### Identifying, among crystals of space group Cmmm that contain iridium, a crystal with the required density

The question is which of 15 crystals of space group Cmmm that contain iridium has a density of 15.5 g/cm³, to within 0.5 g/cm³. The density is calculated for one candidate at a time with VASP at the r2SCAN level.

The table below gives the mean atomic mass of each candidate, which is known in advance.

```
candidate    mean atomic mass (u)
NiIr2RuSi8                   64.1
CuIr                        127.9
Al8Ni5Cu2Ir                  51.8
TiNbIr2O8                    54.4
Ir2RuWO8                     66.4
NiIr                        125.5
YCoIr4                      152.8
IrRu3O8                      52.0
VIrO4                        51.2
PtIr7                       192.6
IrWO4                        73.3
RhIrO4                       59.9
IrW                         188.0
MnIr                        123.6
Al3Cu2Ir                     66.7
```

Earlier results for crystals of space group Cmmm that contain iridium show that those with a higher mean atomic mass mostly have a higher density, and this guides the choice of candidate. First in line is IrWO4, with a calculated density of 10.9 g/cm³. Being too low, the result points towards a higher mean atomic mass. The choice falls on MnIr (123.6 u), which gives 14.3 g/cm³. Of the candidates not yet calculated, YCoIr4, with a mean atomic mass of 152.8 u, lies nearest to the linear estimate of 141.4 u. It gives 15.5 g/cm³. The result agrees with the target of 15.5 g/cm³ to within the tolerance, so this crystal is the one required.